Among 9 crystals of four elements, we look for one whose elastic constant C11 comes to 185.49 GPa, allowing 10.00 GPa. The elastic constant C11 is obtained with PBE in VASP, candidate by candidate. Earlier calculations give the formation energy of each candidate, as listed in the following table.

| candidate | structure | formation energy (eV/atom) |
|---|---|---|
| YScInN3 | P3m1 | -1.08 |
| Ga4SbAsP2 | R3m | -0.28 |
| YAl2InN4 | P3m1 | -0.87 |
| In5Sb2As2P | R3m | -0.16 |
| K2Na2PBr | P4mm | -0.76 |
| Al4GaAs4P | R3m | -0.48 |
| MgZn2SeS2 | I-4m2 | -0.96 |
| NaScPBr | R3m | -1.28 |
| BaSrNb2O6 | Fm-3m | -2.85 |

For crystals of four elements, earlier results link a higher formation energy to a lower elastic constant C11 in most cases. The choice of the next candidate follows this rule.

The first candidate is K2Na2PBr, whose elastic constant C11 comes out at 33.85 GPa. This is too low, so a crystal with a lower formation energy comes next: NaScPBr, with -1.28 eV/atom. It gives 77.12 GPa. Fitting a straight line to the last two results gives about -2.58 eV/atom as the formation energy for the target. With -2.85 eV/atom, BaSrNb2O6 is the nearest candidate left, and it comes out at 324.12 GPa. In this case the search yields no crystal that meets the requirement. According to the calculations and the rule that directed the choice of candidates, the formation energy sought lies between -2.85 eV/atom and -1.28 eV/atom. None of the untried crystals has a value there. The closest of the results, 77.12 GPa, was obtained for NaScPBr in the course of three runs.